Finding the strain along [001] under uniaxial stress that gives HfO2 (Pca2_1) the wanted density

This search concerns HfO2 (Pca2_1). We want the strain along [001] under uniaxial stress at which its density is 10.552 g/cm³, within 0.010 g/cm³. All runs use PET-MAD-S 1.6 in UPET. Only the settings -4.5, -3, -1.5 and 0 % can be used for the runs.

Run 1 is at 0 %. We get 10.458 g/cm³.

The value so far is too low. Since stretching a crystal usually lowers its density, we move to -3 %. It gives 10.643 g/cm³.

A straight line through the last two points crosses the target near -1.5 %. The closest setting we can run is -1.5 %. It gives 10.550 g/cm³.

We are close enough to 10.552 g/cm³ now, so we stop. In total we made three runs.